The aim is the pressure at which ZrTi3Si2Ge2 (Pm) has a volume per atom of 15.33 Å³, to within 0.08 Å³. Calculations use CHGNet 0.3.0 in the chgnet package. The available settings are 0, 4, 8, 12 and 16 GPa. No other setting can be run.

The first run, at 0 GPa, gives 16.25 Å³. It is known that pressure lowers the volume per atom. Because the current value is too high, the next run used 4 GPa and obtained 15.74 Å³. By a straight line through the last two runs, the target lies at about 7.2 GPa. Taking the nearest setting, 8 GPa, the result is 15.36 Å³. Since the result is within the tolerance, the search ends.